This section looks for the biaxial strain in the (001) plane at which the minimum direct gap of InAlSb2 (I-42d) is 0.37 eV, within 0.03 eV. All runs use PBE+D3 in Quantum ESPRESSO. The crystal structures had been relaxed with PBEsol before these calculations. Calculations can be carried out only at the following settings: 0, +1, +2 and +3 %.

The first run, at +3 %, gives 0.20 eV. With the first run at the end of the available range and its result too low, all remaining candidates lie on one side. +2 % is tried next and gives 0.32 eV. Since the last step was too small, the next run goes further, to +1 %, and gives 0.45 eV. No setting meets the tolerance. The target of 0.37 eV lies between the results for +1 % and +2 %, which are neighbouring settings, but neither result is close enough. The closest is +2 %, with 0.32 eV. A straight line between the two results reaches the target at about +1.6 %.